Which of 15 crystals of space group Fm-3m has a minimum optical phonon frequency of 186 cm⁻¹, within 5 cm⁻¹? The minimum optical phonon frequency is calculated for one candidate at a time with EAM in LAMMPS.

As a starting point, the table below gives the mean nearest-neighbour distance of each candidate, taken from earlier calculations.

| candidate | mean nearest-neighbour distance (Å) |
|---|---|
| FeAg3 | 2.7492 |
| NiAu7 | 2.8470 |
| Au7Pd | 2.8683 |
| AgW3 | 2.7858 |
| Ni7Pd | 2.5318 |
| Al7Pt | 2.8112 |
| AuPt7 | 2.7857 |
| NiW3 | 2.6969 |
| FeW3 | 2.6838 |
| Ni7Au | 2.5434 |
| Pd7W | 2.7820 |
| Fe7Cu | 2.5654 |
| Cu7Au | 2.6054 |
| AlPd7 | 2.7640 |
| CoCu3 | 2.5124 |

For crystals of space group Fm-3m, earlier results indicate that the minimum optical phonon frequency is mostly lower when the mean nearest-neighbour distance is larger. The search makes use of this.

Starting with AuPt7, we obtain a minimum optical phonon frequency of 61 cm⁻¹. This is too low, so a crystal with a smaller mean nearest-neighbour distance comes next: CoCu3, whose mean nearest-neighbour distance is 2.5124 Å. It gives 185 cm⁻¹. This value agrees with the target of 186 cm⁻¹ within the tolerance, so this crystal is the one looked for.